This section finds the pressure that gives Ga2Cd2O5 (P-3m1) a lattice parameter a of 3.086 Å. The tolerance is 0.002 Å. rev-vdW-DF2 calculations in VASP 6.6.1 are used. Calculations can be done at 0, 2, 4 and 6 GPa only.

We start at 0 GPa. The result is 3.119 Å.

The value so far is too high. Since pressure usually shortens the lattice parameters, the next setting is 4 GPa. It gives 3.096 Å.

Drawing a straight line through the last two results gives about 5.7 GPa. At 6 GPa, the nearest setting, the result is 3.086 Å.

The target is met within the tolerance, and the search is complete.